We look for the pressure that brings the mean nearest-neighbour distance of CuRh (Cmmm) to 2.531 Å, with a tolerance of 0.002 Å, using r2SCAN calculations in VASP. The set of available settings is limited to 0, 3, 6 and 12 GPa.

We start at 0 GPa, which gives 2.555 Å. The value so far is too high. Since pressure usually brings the atoms closer together, the next setting should be 6 GPa, which gives 2.530 Å.

As this falls within the tolerance, we stop the search, having made two runs in total. Interpolated between the runs, the value of exactly 2.531 Å lies at about 5.76 GPa.